Crystal selection by transverse speed of sound among crystals of space group Pm-3m that contain selenium

The question is which of 11 crystals of space group Pm-3m that contain selenium has a transverse speed of sound equal to 2.43 km/s to within 0.04 km/s. Candidates are calculated one after another with SevenNet-0, using SevenNet. The mean atomic mass of each candidate is already known and is listed below.

```
candidate  mean atomic mass (u)
Pb4SeS3                  125.49
Ge4Te3Se                  94.04
CaMg3Se4                  53.61
Sr4Te3Se                 101.53
Ca3MgSe4                  57.55
Ca3ZnSe4                  62.69
Ca3SnSe                   63.58
MgZn3Se4                  67.04
Ca4Te3Se                  77.76
Mg3ZnSe4                  56.77
Zn4Te3Se                  90.41
```

In earlier results for crystals of space group Pm-3m that contain selenium, crystals with a higher mean atomic mass mostly had a lower transverse speed of sound, and this is used to direct the search. Candidate 1: Ca4Te3Se. Calculated transverse speed of sound: 2.31 km/s. To raise the result, MgZn3Se4 is chosen, whose mean atomic mass is lower (67.04 u). Its value is 2.36 km/s. Since the value falls short of the target, the search moves to a lower mean atomic mass. Ca3ZnSe4, at 62.69 u, gives 2.45 km/s. Ca3ZnSe4 meets the target with 2.45 km/s. The search required three runs.